**Finding a target maximum zone-centre phonon frequency without LO shift within crystals that contain magnesium**

Which of 16 crystals that contain magnesium has a maximum zone-centre phonon frequency without LO shift of 838 cm⁻¹, within 20 cm⁻¹? The maximum zone-centre phonon frequency without LO shift is calculated for one candidate at a time with MACE-MPA-0 in MACE 0.3.16. As a starting point, the table below gives the bulk modulus of each candidate, taken from earlier calculations.

```
candidate,bulk modulus (GPa)
Mg2Pt (antifluorite),64.7
MgHg5Se3S3 (Pm),43.7
Mg2Hg3Te5 (Imm2),35.3
MgZn4SeS4 (R3m),63.6
MgCu2GeSe2S2 (C2),61.6
MgSnP (P4/nmm),57.4
KMg9Co2 (P6/mmm),24.3
Mg2ZrSiO6 (R3),141.1
MgZrTa2O8 (P2),154.6
MgCd4O5 (I-4),96.4
MgZn2SnO4 (Pm),75.3
MgHfAl2O6 (P4/mmm),198.9
MgSc2ZrO6 (P2_1/c),152.3
MgCd6O7 (C2/m),123.2
Mg3CdO4 (P-4m2),101.1
MgZnSn2O6 (Cm),42.5
```

In crystals that contain magnesium, as earlier results show, those with a higher bulk modulus mostly also have a higher maximum zone-centre phonon frequency without LO shift. The search is directed accordingly.

We start with MgCu2GeSe2S2, which gives 317 cm⁻¹. The result lies below the target. Moving to a higher bulk modulus, we calculate MgHfAl2O6 (bulk modulus 198.9 GPa) and find 842 cm⁻¹. With this result, the crystal sought has been found, after two runs in total.